## Finding among films with (100) faces that contain nitrogen a crystal with a given electron affinity

Among 11 films with (100) faces that contain nitrogen, the workflow searches for one with an electron affinity of 2.3 eV within 0.1 eV. The electron affinity is obtained from HSE06@PBE calculations in GPAW, one candidate at a time. Before these calculations, the structures had been relaxed with a different method, PBE.

The table below lists the band gap of each candidate, taken from earlier calculations.

<table>
<tr><th>candidate</th><th>crystal structure</th><th>film</th><th>band gap (eV)</th></tr>
<tr><td>MgGeN2(100)</td><td>Pna2_1</td><td>8.3 Å</td><td>2.454</td></tr>
<tr><td>GaIn2N3(100)</td><td>Cmc2_1</td><td>15.6 Å</td><td>1.204</td></tr>
<tr><td>YAl3N4(100)</td><td>C2/m</td><td>14.8 Å</td><td>2.210</td></tr>
<tr><td>Si2CN4(100)</td><td>Aea2</td><td>11.1 Å</td><td>5.128</td></tr>
<tr><td>AlIn2N3(100)</td><td>Cmc2_1</td><td>5.1 Å</td><td>1.261</td></tr>
<tr><td>YAlGaN3(100)</td><td>P2_1</td><td>5.1 Å</td><td>2.538</td></tr>
<tr><td>LiSiNO(100)</td><td>Pca2_1</td><td>5.2 Å</td><td>4.745</td></tr>
<tr><td>SiGeN2O(100)</td><td>P2_1</td><td>19.3 Å</td><td>4.304</td></tr>
<tr><td>LiNO2(100)</td><td>Imm2</td><td>9.9 Å</td><td>4.553</td></tr>
<tr><td>Ga2InN3(100)</td><td>Cmc2_1</td><td>10.0 Å</td><td>2.146</td></tr>
<tr><td>GaInN2(100)</td><td>Pmn2_1</td><td>5.1 Å</td><td>1.489</td></tr>
</table>

Previous results for films with (100) faces that contain nitrogen point to a common trend, in which candidates with a larger band gap mostly have a smaller electron affinity. This trend is used to pick the next candidate. For the first candidate, GaInN2(100), the calculation gives 4.7 eV. The result is above the target. The search therefore moves to a crystal with a larger band gap, LiNO2(100) (4.553 eV), which gives 3.1 eV. The last result exceeds the target, so Si2CN4(100) is calculated next, with a larger band gap of 5.128 eV. It gives 2.3 eV. The search is complete after three runs, because this crystal matches the target within the tolerance.